Among 10 crystals of space group Imm2 that contain antimony, we looked for a crystal with a maximum zone-centre phonon frequency without LO shift of 200.4 cm⁻¹, within 20.0 cm⁻¹. Each candidate was calculated separately with PET-OMAD-S in UPET.

We started from the bulk modulus of the candidates, which earlier calculations had already provided, as given below.

```json
[
  {"candidate": "In3SbAsP", "bulk modulus (GPa)": 52.10},
  {"candidate": "Al5SbAs4", "bulk modulus (GPa)": 62.88},
  {"candidate": "GaIn4Sb5", "bulk modulus (GPa)": 41.29},
  {"candidate": "Al2GaSb2N", "bulk modulus (GPa)": 69.37},
  {"candidate": "AlGa2SbAs2", "bulk modulus (GPa)": 58.07},
  {"candidate": "Al3SbAsP", "bulk modulus (GPa)": 65.36},
  {"candidate": "B3SbAsP", "bulk modulus (GPa)": 130.99},
  {"candidate": "Ga3SbAsP", "bulk modulus (GPa)": 63.01},
  {"candidate": "Al4GaIn2Sb7", "bulk modulus (GPa)": 47.26},
  {"candidate": "Al2InSb2As", "bulk modulus (GPa)": 51.25}
]
```

Earlier results for crystals of space group Imm2 that contain antimony showed that those with a higher bulk modulus mostly had a higher maximum zone-centre phonon frequency without LO shift, and this guided the choice of candidates.

The search began with Al2GaSb2N. Its maximum zone-centre phonon frequency without LO shift was calculated as 707.2 cm⁻¹. With the result too high, we chose GaIn4Sb5, whose bulk modulus of 41.29 GPa was lower. Its calculation gave 197.3 cm⁻¹. This crystal met the requirement, and no further candidates were checked.